# Control of the density of Sn3Te2Se (P-3m1) by biaxial strain in the (0001) plane

WC calculations with GPAW locate the biaxial strain in the (0001) plane giving Sn3Te2Se (P-3m1) a density of 6.61 g/cm³ (tolerance 0.01 g/cm³). Calculations are available only at -2.25, -1.5, -0.75 and 0 %.

At 0 %, the result is 6.51 g/cm³. The value is too low. Since stretching a crystal usually lowers its density, the next setting is -1.5 %, which gives 6.61 g/cm³. This is within tolerance, and the search ends.